The goal here is to find the biaxial strain in the (001) plane at which LaAl2BiO6 (I-42m) has a minimum direct gap of 3.114 eV, within 0.010 eV. We answer this with r2SCAN, using VASP. The set of allowed settings is limited to 0, +1.2, +2.4 and +3.6 %.

At +3.6 %, the first run gives a value of 2.920 eV. The first run was made at an extreme setting, and the result was below the target. This leaves settings on one side only. We therefore try +1.2 % next and obtain 3.033 eV. A linear estimate from the last two runs puts the target near -0.5 %. The nearest setting we can use is 0 %. It gives 3.119 eV. Since this is close enough to 3.114 eV, the search is complete.